Calculations with Stillinger-Weber in LAMMPS 22 Jul 2025 are used to find the biaxial strain in the (0001) plane at which Zn3Cd3Se2S4 (P3m1) has a volume per atom of 22.879 Å³. A deviation of up to 0.050 Å³ is accepted. A run can be set up at -3, -2, -1 and 0 %, but not at any other setting.

The search starts at 0 %. The result is 23.170 Å³. The current result is too high, and stretching a crystal usually gives it more volume. The search therefore continues with -2 %, which gives 22.554 Å³. By a linear estimate from the last two runs, the target lies at about -0.9 %. The next run uses the nearest setting, -1 %, and gives 22.860 Å³. This is within the tolerance. The search is complete.